The aim was to find the pressure for which the lattice parameter c of Pd2GeBi (Cm) equals 5.35 Å within 0.01 Å. All runs used PBE in VASP. Calculations are available only at the following settings: 0, 2.5, 5 and 7.5 GPa.

At 0 GPa, the calculation gives 5.43 Å. It is known that pressure usually shortens the lattice parameters. As the value so far was too high, the search moved to 2.5 GPa, where the result was 5.40 Å. The straight line through the last two points meets the target at roughly 6.7 GPa. We therefore ran 7.5 GPa, the nearest available setting, and obtained 5.35 Å. The tolerance is thus satisfied, and the search terminates after three runs.